The minimum direct gap of WO3 (P4/ncc) should come to 1.313 eV, give or take 0.020 eV. We vary the pressure and compute the minimum direct gap with LDA in GPAW 26.7.0. Geometries were taken from an earlier relaxation with PBEsol. The available settings are 0, 2, 4 and 8 GPa. No other settings can be run.

First run: 0 GPa, giving 0.946 eV. The first run used an end setting and gave a value that was too low. Only settings on one side remain. The next is 2 GPa, which gives 1.100 eV. A straight line through the last two points gives about 4.8 GPa. The nearest available setting is 4 GPa. It yields 1.196 eV. The linear estimate is about 6.4 GPa. We use 8 GPa, the nearest setting, and obtain 1.314 eV. The value is close enough. The search ends after four runs.